This search goes through 12 silver-doped crystals to find a substitution energy of 2.89 eV, within 0.10 eV. One candidate is calculated at a time, using r2SCAN in VASP. The table below gives the distance to the site's neighbours of every candidate, taken from earlier calculations.

| candidate | crystal structure | defect | mean distance to neighbours (Å) |
|---|---|---|---|
| La4Pb3 | I-43d | Ag-doped, cell of 28 atoms | 3.4298 |
| Cu2HgBr4 | I-42m | Ag-doped, cell of 35 atoms | 2.6761 |
| Mg2Sc | P6_3/mmc | Ag-doped, cell of 24 atoms | 3.1695 |
| LiBr | wurtzite | Ag-doped, cell of 36 atoms | 2.6929 |
| BaMg2P2 | P-3m1 | Ag-doped, cell of 30 atoms | 2.6701 |
| TaNbRu6 | P4/mmm | Ag-doped, cell of 32 atoms | 2.7904 |
| Al2CdSnO6 | P-3m1 | Ag-doped, cell of 40 atoms | 2.2447 |
| WO3 | P6/mmm | Ag-doped, cell of 24 atoms | 1.9943 |
| Cu3Au | Cu3Au type | Ag-doped, cell of 32 atoms | 2.7133 |
| HfTiC | Cmmm | Ag-doped, cell of 24 atoms | 2.2596 |
| NiPtSi2 | P4mm | Ag-doped, cell of 32 atoms | 2.5814 |
| PtS | P4_2/mmc | Ag-doped, cell of 32 atoms | 2.4453 |

Earlier results for silver-doped crystals show that those with a larger distance to the site's neighbours mostly have a lower substitution energy. This guides the choice of the next candidate. The search starts with Ag-doped PtS, which gives 1.30 eV. That is too low, so the next candidate has a smaller distance to the site's neighbours: Ag-doped HfTiC, with 2.2596 Å. It gives 2.98 eV. This crystal meets the target, which ends the search after two runs.